Problem: for PtSi4 (Ccce), which pressure brings the lattice parameter c to 5.505 Å within 0.004 Å? Each trial is an LDA calculation in VASP. We may compute the crystal at 0, 2.5, 5 and 7.5 GPa and at no other setting.

Start at 0 GPa: the result is 5.538 Å. With the value too high and given that pressure usually shortens the lattice parameters, the search moves to 5 GPa. Result: 5.479 Å.

A linear estimate gives about 2.8 GPa. The nearest setting that can be run is 2.5 GPa. It gives 5.506 Å. The result meets the target 5.505 Å within the tolerance, so no further run is needed.